### Adjustment of pressure to reach the required volume per atom of GaAlP2 (P-4m2)

Objective: find the pressure at which the volume per atom of GaAlP2 (P-4m2) reaches 19.8 Å³, within 0.1 Å³. Method: r2SCAN calculations in the unnamed plane-wave code. Runs are available only at the following settings: 0, 1.5, 3 and 4.5 GPa.

At 0 GPa, the first result is 20.4 Å³.

The current value is too high. Since pressure lowers the volume per atom, the next run uses 1.5 GPa. It gives 20.1 Å³.

A straight line through the last two runs reaches the target at about 3.0 GPa. The nearest available setting is 3 GPa, which gives 19.8 Å³.

The target of 19.8 Å³ is met within tolerance, and the search stops here.